## Finding the right pressure for the change in volume per atom of NbW (Cmmm)

In this part we want to find the pressure at which the change in volume per atom of NbW (Cmmm) reaches -1.8 %, within 0.2 %. To answer this we ran calculations with PBEsol in GPAW 26.7.0. Only the settings 3, 6, 9 and 12 GPa were possible for the runs.

The run at 12 GPa comes out at -4.3 %. The value from the first run, at the extreme setting, was too low. With only one direction left to go, we moved on to 9 GPa. This run gave -3.3 %.

Since the last step helped but did not reach the target, we continued to 6 GPa, which gives -2.3 %. The last step went the right way but not far enough, so we went on to 3 GPa. It gives -1.2 %. In the end no setting worked. The settings 3 GPa and 6 GPa are neighbours, and -1.8 % falls between their results, yet both miss the tolerance. The nearest is 6 GPa, giving -2.3 %, and a linear interpolation puts the target at roughly 4.6 GPa.